Target: a Fermi velocity of 6.37 ×10⁵ m/s, within 0.09 ×10⁵ m/s, among 8 crystals that contain nitrogen. Each candidate is calculated in turn with PBEsol in GPAW 26.7.0. A separate LDA relaxation preceded these calculations.

The mean atomic mass of each candidate is already known and is listed below.

```
candidate       mean atomic mass (u)
NbRuN2 (R-3m)                     55
TaMoN2 (P-3m1)                    76
Mo2N (R-3m)                       69
Si2CN (R-3m)                      21
NbCrN2 (R-3m)                     43
W2N (R-3m)                       127
Hf2CN (P-3m1)                     96
Ti2CN (R-3m)                      30
```

The choice was guided by earlier results for crystals that contain nitrogen: where the mean atomic mass is higher, the Fermi velocity is mostly lower.

Hf2CN is calculated first. Its Fermi velocity comes out as 5.53 ×10⁵ m/s.

Too low. Next comes TaMoN2, whose mean atomic mass is lower (76 u). Result: 6.31 ×10⁵ m/s.

This crystal matches the target, so the search is stopped. Total: two runs.